## GaSbTeSe2 (R3m): finding the pressure that gives the wanted lattice parameter c

We calculate the lattice parameter c of GaSbTeSe2 (R3m) with r2SCAN+D3(BJ) in VASP at several values of the pressure, and stop when it reaches 56.0051 Å within 0.2000 Å. At present the workflow accepts just the settings 0, 2, 4 and 8 GPa.

We begin with a run at 0 GPa, which gives 57.6383 Å.

The result so far is too high. Since pressure usually shortens the lattice parameters, the search moves to 4 GPa, which gives 55.0143 Å.

By a linear estimate, the target lies at about 2.5 GPa. The run at 2 GPa, the nearest available setting, gives 56.0103 Å.

The value is close enough to 56.0051 Å, so no further runs follow.